I want the pressure at which Rb2AgPO4 (P2_1/m) has a minimum direct gap of 2.18 eV, to within 0.02 eV. The runs are PBEsol calculations in Quantum ESPRESSO 7.5. My calculations are restricted to 0, 3, 6 and 9 GPa, so the answer has to come from those runs.

Starting point: 6 GPa, giving 2.50 eV. Too high. With a single run I cannot tell the direction, so I make a second run at 3 GPa, which gives 2.36 eV. A straight line through the last two runs reaches the target at about -0.9 GPa. The nearest available setting is 0 GPa, which gives 2.19 eV. This is close enough to 2.18 eV, and the search ends.

Table of all runs so far, in the order made:

```
pressure (GPa)  minimum direct gap (eV)
6                                  2.50
3                                  2.36
0                                  2.19
```